Choosing the biaxial strain in the (110) plane for a wanted in-plane stress of LaSbTe (P4/nmm)

The in-plane stress of LaSbTe (P4/nmm) should come to -2.05 GPa, within 0.20 GPa. Runs with PET-OMat-S in UPET search for the biaxial strain in the (110) plane that gives it. Calculations can be done at -1.6, -0.8, +0.8 and +1.6 % and at no other settings.

The first run, at -0.8 %, gives -1.01 GPa.

More stretching needs more tensile stress. With the current value too high, the next setting is -1.6 %, which yields -2.13 GPa.

The result is within tolerance, which ends the search after two runs.

Exactly -2.05 GPa would lie at about -1.543 %, interpolated between runs.